The question is at which biaxial strain in its plane the mean nearest-neighbour distance of HfTeSe (single layer) reaches 2.84 Å, within 0.01 Å. Calculations with RPBE in SIESTA answer it. The only settings that can be computed are 0, +1.2, +2.4 and +4.8 %.

A first calculation at 0 % yields 2.79 Å. The current value is too low. From physics, stretching a crystal usually moves its atoms apart. The search therefore moves to +1.2 %. This run gives 2.80 Å. Drawing a straight line through the last two results gives about +6.0 % for the target. The nearest setting available is +4.8 %. It yields 2.83 Å. The result lies within the tolerance. The search took three runs in total.